### Which of the films with (11-20) faces has the electron affinity I want?

Which of 12 films with (11-20) faces has an electron affinity of 3.31 eV, within 0.07 eV? I calculated the electron affinity with LDA in CP2K, one candidate at a time. Before these calculations, I had relaxed the crystal structures with PBEsol.

The table below lists the band gap for every candidate, taken from earlier calculations.

```
candidate,crystal structure,film,band gap (eV)
NaSnN(11-20),P6_3mc,5.0 Å,0.36
NaBiTe2(11-20),R3m,7.9 Å,0.84
AlGa3As2P2(11-20),R3m,7.9 Å,1.05
Ga5As4P(11-20),R3m,6.0 Å,0.18
MnCdSeS(11-20),R3m,3.8 Å,0.42
Si2Ge5C(11-20),P3m1,9.4 Å,0.32
ScAlO3(11-20),R3c,7.6 Å,3.62
GaInAsN(11-20),P3m1,3.8 Å,1.73
Ga2InSbAs2(11-20),P3m1,4.2 Å,1.28
AlGa2As3(11-20),P3m1,10.1 Å,0.72
CdTe(11-20),wurtzite,4.6 Å,2.40
AlInO3(11-20),R3c,7.7 Å,1.68
```

Among films with (11-20) faces, earlier results suggest that a larger band gap mostly goes with a smaller electron affinity. That gave me a way to choose.

I began with AlInO3(11-20) and got 5.25 eV. That is too high, so next comes a crystal with a larger band gap: ScAlO3(11-20), with 3.62 eV. It gives 3.28 eV. This crystal fits the target of 3.31 eV, and I stopped there after two runs.